The question was which strain along [111] under uniaxial stress brings the volume per atom of MgSe (rock salt) to 20.088 Å³, give or take 0.020 Å³. I answered it with HSE06 runs in VASP. The calculations can only be done at -3, -2, -1 and 0 %, so those are the values to pick from.

First I tried 0 %. The result was 20.299 Å³.
So far the value is too high. Since stretching a crystal usually gives it more volume, the next setting should be -1 %. It gives 20.186 Å³.
Drawing a straight line through the last two points gives about -1.9 %. The closest I could run was -2 %, which gave 20.075 Å³.
This lies within the tolerance of the target. The search took three runs.